**Films with (100) faces that contain antimony: locating a crystal with a prescribed work function**

Among 16 films with (100) faces that contain antimony, the aim was to find one with a work function of 2.80 eV within 0.05 eV. The work function was calculated for one candidate at a time with PBE in the unnamed code.

The table below gives the mean nearest-neighbour distance for each candidate, as obtained in previous calculations.

| candidate | crystal structure | film | mean nearest-neighbour distance (Å) |
|---|---|---|---|
| InAu2Sb(100) | P2_1/m | 11.2 Å | 2.8200 |
| Ag3Sb(100) | Pmmn | 4.9 Å | 2.9611 |
| Li3Cu3Sb2(100) | – | 9 Å, Li at the surface | 2.6041 |
| Cu3Ag3Sb2(100) | – | 9 Å, Ag at the surface | 2.6932 |
| Mn4Al2SbAs(100) | – | 10 Å, As at the surface | 2.5397 |
| La4BiSb(100) | I4mm | 7.0 Å | 3.3236 |
| InSb(100) | I-4m2 | 14.9 Å | 3.0458 |
| Mn2AlSb(100) | – | 10 Å, Sb at the surface | 2.5575 |
| Cu3SbSe4(100) | I-42m | 11.5 Å | 2.4045 |
| YbBiSb(100) | Amm2 | 11.4 Å | 3.1458 |
| Cu3Sb(100) | – | 9 Å, Cu at the surface | 2.5908 |
| AlIn2SbP2(100) | I4mm | 7.4 Å | 2.5249 |
| Ba2TiMnSb4(100) | I-4m2 | 4.4 Å | 2.9204 |
| Ca3Al2GaSb(100) | Imm2 | 6.5 Å | 2.8424 |
| InPd2Sb(100) | Pmma | 10.5 Å | 2.7092 |
| InAu2Pd6Sb3(100) | – | 8 Å, Au at the surface | 2.7196 |

Earlier results for films with (100) faces that contain antimony had shown a tendency for those with a larger mean nearest-neighbour distance to have a smaller work function, and the search made use of this.

For Ba2TiMnSb4(100), the first crystal calculated, the result was 3.96 eV. Since the value exceeded the target, the next candidate had a larger mean nearest-neighbour distance. This was La4BiSb(100) (3.3236 Å), which gave 2.81 eV. This value agreed with the target of 2.80 eV within the tolerance, and the crystal was taken as the one sought.